Screening crystals of space group Cm that contain selenium for a chosen formation energy

With PBEsol in VASP 6.6.1, the formation energy of 13 crystals of space group Cm that contain selenium is calculated in turn to find one within 0.040 eV/atom of -0.445 eV/atom.

Each candidate comes with a known mean atomic mass, listed below.

| candidate | mean atomic mass (u) |
|---|---|
| Zn3Cd5Te2Se2S4 | 81 |
| Sc2AlGaSe6 | 66 |
| Zn2Hg3Se2S3 | 99 |
| In8SeS7 | 76 |
| Zn4Hg4Se3S5 | 91 |
| ZrSeS | 67 |
| Cd5PbTeSe5 | 108 |
| Zn6Se5S | 68 |
| Ti5Se3S | 56 |
| CdHg2Se3 | 125 |
| Sc2Ge2Te3Se2 | 86 |
| Sb2As2Te5Se | 111 |
| Na2HgSiTeSe3 | 80 |

The choice is guided by earlier results for crystals of space group Cm that contain selenium: where the mean atomic mass is higher, the formation energy is mostly higher as well.

First comes Zn2Hg3Se2S3, which gives -0.395 eV/atom. The value is too high, so Zn4Hg4Se3S5 is tried next for its lower mean atomic mass of 91 u. It gives -0.442 eV/atom. Being close enough to -0.445 eV/atom, this crystal ends the search.